Among 8 films that contain cadmium, we search for one whose electron affinity is 4.68 eV within 0.05 eV. The candidates are calculated one by one with PBE+D3, using GPAW 26.7.0. The crystal structures had been relaxed with PBE before these calculations. For each candidate, the band gap from earlier calculations is listed here.

| candidate | crystal structure | film | band gap (eV) |
|---|---|---|---|
| Cd2TeSe(11-20) | P3m1 | 9.1 Å | 1.460 |
| MgZnCdTe3(11-20) | P3m1 | 4.5 Å | 2.322 |
| CaCdF4(100) | Pmmn | 3.9 Å | 4.066 |
| CdHgTeSe(11-20) | R3m | 9.1 Å | 1.006 |
| CdS(10-10) | wurtzite | 18.2 Å | 1.273 |
| CdSnO3(100) | C2/m | 17.4 Å | 0.772 |
| ZnCdTe2(11-20) | P3m1 | 9.0 Å | 1.769 |
| CdTe(10-10) | wurtzite | 4.0 Å | 1.880 |

In films that contain cadmium, as earlier results show, the electron affinity mostly decreases as the band gap becomes larger. This served as our guide in the search.

For CdTe(10-10), the first candidate, the calculated electron affinity is 3.42 eV. Too low, so we move to a smaller band gap. The candidate CdSnO3(100) has 0.772 eV and gives 6.08 eV. A linear estimate from the last two results gives a band gap of about 1.355 eV. The closest remaining candidate is CdS(10-10), at 1.273 eV. It gives 4.69 eV. That matches the target of 4.68 eV, and the search stops after three runs.